### Setting the maximum atomic spin moment of Mn2Fe3Ni5 (P2/m) by biaxial strain in the (001) plane

At which biaxial strain in the (001) plane does the maximum atomic spin moment of Mn2Fe3Ni5 (P2/m) reach 3.408 μB, within 0.020 μB? PBE calculations in VASP are used to find out. Runs are available only at -3, -1.5, 0, +1.5 and +3 %.

We begin at 0 % and obtain 3.310 μB.

The value falls short of the target. With a single point the direction is unknown, so the next run is at -1.5 %, giving 3.208 μB.

A linear estimate from the last two runs puts the target near +1.4 %. The closest setting available is +1.5 %, and it yields 3.357 μB.

The last two results, joined by a straight line, point to about +2.5 %. We run the nearest available setting, +3 %, and obtain 3.404 μB.

The search is complete after four runs, since this value is within the tolerance.